Target: a formation energy of −0.4948 eV/atom, within 0.0800 eV/atom, among 9 crystals that contain sulfur. Candidates were calculated one by one with SevenNet-0+D3(BJ) in SevenNet. From earlier calculations, the candidates have the following mean nearest-neighbour distances:

```
candidate  structure  mean nearest-neighbour distance (Å)
ZrTi3SO7          Cm                                1.909
ZrHf4S10        C2/m                                2.536
MnCdS2           R3m                                2.429
Ga8Se5S3        P3m1                                2.420
ZrS2       CdI2 type                                2.564
In6Se5S           Cm                                2.628
ZrSO          P4/nmm                                2.380
Ga2SeS         P-6m2                                2.403
Sn3Se4S2         P-1                                2.650
```

Earlier results for crystals that contain sulfur suggest that the formation energy is mostly higher where the mean nearest-neighbour distance is larger, and the search uses this as a guide.

First up is ZrTi3SO7: its formation energy comes out at −2.8278 eV/atom. Below the target, hence a larger mean nearest-neighbour distance: MnCdS2, with 2.429 Å, gives −0.6628 eV/atom. That is too low, so next is a crystal with a larger mean nearest-neighbour distance: ZrHf4S10, at 2.536 Å. It gives −1.6756 eV/atom. For ZrHf4S10 the value went the wrong way despite the rule of thumb, which shows that the mean nearest-neighbour distance does not decide everything. We carried on. Since the value falls short, we chose Sn3Se4S2, with a larger mean nearest-neighbour distance of 2.650 Å, and obtained −0.4568 eV/atom. So this is the one, and the search is complete after four runs.